At which pressure the density of Ba2MgB6O12 (R-3) comes to 3.89 g/cm³, within 0.01 g/cm³, is settled here by calculations with MACE-MPA-0 in MACE. Only the settings 0, 1.5, 3 and 4.5 GPa were available for the runs.

With 0 GPa as the first setting, the result is 3.62 g/cm³. It is known that pressure raises the density. With the present value too low, the next run therefore uses 3 GPa, which yields 3.81 g/cm³. The last two runs, joined by a straight line, place the target at about 4.3 GPa. At 4.5 GPa, the nearest setting to that, the result is 3.89 g/cm³. Here the tolerance is met, and the search stops after three runs in total.